Using PET-OMAD-S+D3(BJ) in UPET, I vary the biaxial strain in the (100) plane until the volume per atom of Sr2ZnN2 (I4/mmm) is 18.332 Å³ to within 0.050 Å³. I can only run the calculations at -2, -1, 0, +1 and +2 %.

Run 1 at 0 %: 17.893 Å³. Result is too low. From physics, stretching a crystal usually gives it more volume. Next I ran +2 %, and it gave 18.344 Å³. That matches 18.332 Å³ within tolerance. Done.